This section looks among 10 crystals of space group Immm for one whose maximum zone-centre phonon frequency without LO shift lies within 20 cm⁻¹ of 778 cm⁻¹. Each candidate was calculated in turn with r2SCAN in the unnamed code. The volume per atom of each candidate is known from earlier calculations and is listed in the following table.

| candidate | volume per atom (Å³) |
|---|---|
| Zr2HfTiO8 | 12.17 |
| TaCu2 | 13.68 |
| Au2Pt | 16.70 |
| HfTiGe2O8 | 10.43 |
| ZrTiGe2O8 | 10.51 |
| Na2PtO2 | 13.52 |
| SrMg2O3 | 12.21 |
| Sr2MnO3 | 14.70 |
| Zr3SnO8 | 12.70 |
| VNi2 | 11.10 |

Earlier results show a tendency among crystals of space group Immm: a larger volume per atom mostly goes with a lower maximum zone-centre phonon frequency without LO shift. This served as a guide for the choice. A first calculation for Au2Pt gave 136 cm⁻¹. To bring the value up, I chose Zr2HfTiO8, whose volume per atom is smaller at 12.17 Å³. Its result was 797 cm⁻¹. The calculation for Zr2HfTiO8 gave 797 cm⁻¹, which meets the target of 778 cm⁻¹.